## Matching a required shear modulus within crystals of space group R-3m that contain iridium

There are 10 crystals of space group R-3m that contain iridium to choose from, and the goal is a shear modulus of 41.67 GPa within 4.00 GPa. Candidates are calculated in turn with MACE-MPA-0 in MACE.

The table lists the mean nearest-neighbour distance for each candidate, as obtained in earlier calculations.

| candidate | mean nearest-neighbour distance (Å) |
|---|---|
| Ti4FeNiIr2 | 2.6282 |
| Li2ScTaIr4 | 2.6200 |
| Ti2Co3Ir3 | 2.6429 |
| Hf2Al3Ir | 2.7311 |
| Ni3IrSi8 | 2.3620 |
| CoPdIr2Si8 | 2.4069 |
| Co2RhIr | 2.6157 |
| V2Ir3Ru3 | 2.7073 |
| Ir4SiGe | 2.4490 |
| Ti4FeCoIr2 | 2.6279 |

In earlier results for crystals of space group R-3m that contain iridium, the mean nearest-neighbour distance and the shear modulus mostly rise together. A larger mean nearest-neighbour distance therefore points to a higher shear modulus, and that guides the choice. For Li2ScTaIr4, the first candidate, the result is 79.15 GPa. To bring the value down, the next candidate has a smaller mean nearest-neighbour distance: Ir4SiGe (2.4490 Å). The result is 79.10 GPa. Too high. The next candidate is Ni3IrSi8, whose mean nearest-neighbour distance is smaller at 2.3620 Å, and it gives 42.19 GPa. This is close enough to 41.67 GPa, and the search ends here after three runs.